Search for the pressure that gives AlGaIn2N4 (P3m1) the wanted mean nearest-neighbour distance

Calculations with PBE (VASP) were used to establish which pressure brings the mean nearest-neighbour distance of AlGaIn2N4 (P3m1) to 1.979 Å, with a tolerance of 0.002 Å. At 0, 3, 6, 9 and 12 GPa, and at no other setting, runs could be performed.

The first run, at 0 GPa, gives 1.992 Å. It is known that pressure usually brings the atoms closer together. With the current value too high, 3 GPa is chosen next and yields 1.980 Å. That is close enough to 1.979 Å, and the search concludes after two runs.